At what biaxial strain in the (111) plane does the strain normal to the plane of BN (zinc blende) reach −0.13 %, within 0.02 %? We answer this with r2SCAN calculations in VASP 6.6.1. We can carry out calculations at -1, -0.5, +0.5 and +1 %, and at no other settings.

A first calculation at +0.5 % yields −0.08 %.

Because a crystal that is stretched in a plane usually gets thinner across it, a result that is too high calls for a move towards +1 %. That run gives −0.16 %. No available setting hits −0.13 % closely enough. It sits between the values for the neighbouring settings +0.5 % and +1 %, with +1 % the closer at −0.16 %. A linear estimate between the two reaches the target at about +0.81 %.